### Finding the shear strain between [100] and [010] at which TiVSi2 (Pmmm) reaches a target mean nearest-neighbour distance

The question: at which shear strain between [100] and [010] does the mean nearest-neighbour distance of TiVSi2 (Pmmm) reach 2.5069 Å, within 0.0020 Å? We answer it with PET-OMat-S calculations in UPET 0.3.1. Only 0, +1.2, +2.4 and +3.6 % can be used as settings.

Starting at +1.2 % gives 2.5365 Å.

This is too high. One run does not show which way to go. So a second run is made at +2.4 %. It gives 2.5212 Å.

The last two runs define a straight line. It meets the target at roughly +3.5 %. At +3.6 %, the nearest setting, we get 2.5059 Å.

The result lies within the tolerance, so the search is over.